Which pressure gives VMoS4 (P-6m2) the wanted density

The goal is to find the pressure at which the density of VMoS4 (P-6m2) comes to 4.590 g/cm³, give or take 0.009 g/cm³. The tool for this is vdW-DF-cx, run in SIESTA. Runs were possible at a fixed set of values, namely 0, 0.5, 1, 1.5 and 2 GPa.

The first run, at 0 GPa, gives 4.417 g/cm³. A known effect guides the next step: pressure raises the density. The value so far is too low. So the search moves to 1 GPa. That run gives 4.510 g/cm³. Following a straight line through the last two points leads to about 1.86 GPa. The nearest setting on offer is 2 GPa, and it yields 4.592 g/cm³. That is within the tolerance, so the search ends here.